Aim of this series: the biaxial strain in the (0001) plane giving ZnCo (WC type) a volume per atom of 12.37 Å³ within 0.02 Å³, found from runs with PBE in Quantum ESPRESSO. Only the settings 0, +0.75, +1.5 and +2.25 % were available for runs.

Run 1 was made at 0 % and gave 12.25 Å³.

So far the result was too low. It is known that stretching a crystal usually gives it more volume. On that basis +1.5 % was chosen next. It gave 12.48 Å³.

Fitting a straight line to the last two runs gave about +0.78 %. The closest setting on hand, +0.75 %, was run next and gave 12.37 Å³.

The search ended here, since the result was inside the tolerance. Total: three runs.